## Matching a wanted elastic constant C11 within a set of crystals of three elements

The target is an elastic constant C11 of 190.21 GPa, within 20.00 GPa. There are 11 crystals of three elements to choose from. Each is calculated in turn with PBEsol in VASP 6.6.1.

Earlier calculations report the volume per atom for all candidates. The values are collected in the following table.

```
candidate          volume per atom (Å³)
HfSiSe (P4/nmm)                  17.536
Mg3TeSe2 (I-4m2)                 28.402
CdPb2Cl6 (P-31m)                 28.331
CdCu2Pb (Heusler)                17.686
TiZnCu2 (Heusler)                12.905
RbClO3 (R3m)                     17.265
AlIn3Sb4 (P-4m2)                 33.206
HfTi3N4 (Pm-3m)                   9.916
Zr3TaC4 (Pm-3m)                  12.211
GeSn3O8 (R-3)                    10.525
AlCu2Ag (F-43m)                  13.483
```

Earlier results for crystals of three elements show a trend. Those with a larger volume per atom mostly have a lower elastic constant C11. We use this to guide the choice.

The search begins with RbClO3. Its elastic constant C11 is 39.39 GPa.

Since the value is too low, we move to a smaller volume per atom. The candidate is Zr3TaC4 (12.211 Å³), which gives 565.23 GPa.

The result is above the target. The next choice is AlCu2Ag, with a larger volume per atom of 13.483 Å³. It gives 137.62 GPa.

This is under the target. Next is TiZnCu2, with a smaller volume per atom of 12.905 Å³. The result is 177.99 GPa.

This crystal is the one we looked for. The search ends here.